This search covers 12 crystals of four elements. The target maximum zone-centre phonon frequency without LO shift is 674 cm⁻¹, within 20 cm⁻¹. Candidates are calculated one after the other with PBEsol in Quantum ESPRESSO 7.5.

Known values of bulk modulus from earlier calculations are given in the table for each candidate.

\begin{tabular}{lrr}
\hline
candidate & structure & bulk modulus (GPa) \\
\hline
Zr2HfCN2 & P-3m1 & 257.9 \\
In4SbAs2P & P-42m & 54.4 \\
ScAlInN3 & P3m1 & 212.9 \\
SrMg2AsP & P3m1 & 54.0 \\
AlGa2SbP2 & Cm & 72.1 \\
Hf2TiC2N & P-3m1 & 263.3 \\
YAlIn2N4 & Cmmm & 188.8 \\
InBPN & Pmc2\_1 & 131.9 \\
Ba2NaBrO6 & Fm-3m & 89.7 \\
Ba2ZrTiO6 & P4mm & 150.6 \\
Ga4SbAs2P & P-42m & 67.9 \\
Cs2NaYF6 & Fm-3m & 35.9 \\
\hline
\end{tabular}

Guide for the search: in earlier results for crystals of four elements, the maximum zone-centre phonon frequency without LO shift is mostly higher where the bulk modulus is higher.

Start with Zr2HfCN2. The run gives 598 cm⁻¹. Below the target. Next candidate: Hf2TiC2N, with a higher bulk modulus of 263.3 GPa. Result: 671 cm⁻¹. This is the crystal we were looking for. No further candidate is needed.